At which share of Mg replaced by Zn does the volume per atom of MgSiO3 (C2/c) come to 11.451 Å³, within 0.020 Å³? This was answered with MACE-MPA-0 calculations in MACE 0.3.16. Runs were possible only at 0, 25, 50, 75 and 100 %.

The first run, at 100 %, gave 14.528 Å³. The search opened at an extreme setting. The value there exceeded the target, so the next run moved inward to 75 %, which yielded 11.625 Å³. The direction was right, the step too small. The next run, at 50 %, gave 11.458 Å³. As this lay within the tolerance, the search stopped here, having used three runs.